**Finding the pressure at which TiAl (P4/mmm) reaches a target maximum zone-centre phonon frequency without LO shift**

We look for the pressure at which TiAl (P4/mmm) has a maximum zone-centre phonon frequency without LO shift of 336.0 cm⁻¹. A difference of 4.0 cm⁻¹ is allowed. The runs use MACE-MPA-0 in MACE. The available settings are 0, 5, 10, 15 and 20 GPa. Runs at any other setting are not possible.

We start at 20 GPa. The result is 368.2 cm⁻¹. The first run already sat at an end of the range and came out too high. So the search can only move in one direction. We try 15 GPa next. It gives 348.3 cm⁻¹. The linear estimate from the last two runs is about 11.9 GPa. The closest setting we can use is 10 GPa. There the result is 325.9 cm⁻¹. There is no setting between 10 GPa and 15 GPa. The target, 336.0 cm⁻¹, falls between their results, but neither is close enough. The best we can do is 10 GPa, which gives 325.9 cm⁻¹. If the value changed linearly between the two, it would reach the target at about 12.3 GPa.